### Matching a wanted shear modulus among crystals of space group Cm

Which of 12 crystals of space group Cm has a shear modulus of 27 GPa, within 6 GPa? To answer this, the candidates are calculated one at a time with PET-OMat-S in UPET 0.3.1.

Earlier calculations give the mean nearest-neighbour distance for every candidate. They are listed below.

```
candidate      mean nearest-neighbour distance (Å)
Cd12Te2Se9S                                  2.679
Y3Sc2InN6                                    2.327
TaNbP4                                       2.467
InAgSn                                       3.100
Zn3Ga3SbAs2S3                                2.422
Ta2W3MoC6                                    2.213
ZnBe2CdTe4                                   2.534
Al2In4As3P3                                  2.521
Zr7HfC3N5                                    2.294
Nb3W3C5                                      2.112
AlGa3InAs4P                                  2.471
GeSnPb3                                      2.803
```

The choice is guided by earlier results. For crystals of space group Cm, those with a larger mean nearest-neighbour distance mostly show a lower shear modulus.

GeSnPb3 is the first candidate. Its shear modulus is 12 GPa. The result is too low. The next candidate is Cd12Te2Se9S, with a smaller mean nearest-neighbour distance of 2.679 Å. It gives 15 GPa. By a linear estimate, the target needs a mean nearest-neighbour distance of about 2.183 Å. Among the remaining crystals, Ta2W3MoC6 is closest (2.213 Å). It gives 213 GPa. On a straight line through the last two points, the target lies at a mean nearest-neighbour distance of about 2.651 Å. ZnBe2CdTe4, with 2.534 Å, is nearest among those left. Its result is 25 GPa. The value is close enough to 27 GPa. This crystal is therefore the answer.